### Target minimum direct gap for ZrSnPb2O6 (Pmm2): search over biaxial strain in the (001) plane

At which biaxial strain in the (001) plane does the minimum direct gap of ZrSnPb2O6 (Pmm2) reach 3.972 eV, within 0.005 eV? Calculations with evGW@r2SCAN in VASP answer this. All calculations use structures relaxed earlier with HSE06. Calculations can be run at -1, 0, +1 and +2 % and at no other settings.

At 0 %, the first calculation gives 4.046 eV. This is too high, and one run does not show which way to go, so a second run is made at +2 %. It gives 3.971 eV. This is within the tolerance, so the search ends. Interpolation between the runs puts an exact 3.972 eV at about +1.97 %.